## Biaxial strain in the (0001) plane and the volume per atom of Si2Ge3Pb (P3m1)

Using CP2K with PBE, runs for Si2Ge3Pb (P3m1) at different values of biaxial strain in the (0001) plane are made until the volume per atom comes within 0.1 Å³ of 25.9 Å³. Available settings for the runs: 0, +0.75, +1.5 and +2.25 %, and no others.

At +1.5 %, the first calculation returns 26.1 Å³. Result too high at this point. It is known that stretching a crystal usually gives it more volume. Following that, +0.75 % was tried and gave 25.9 Å³. Close enough to 25.9 Å³. Done after two runs.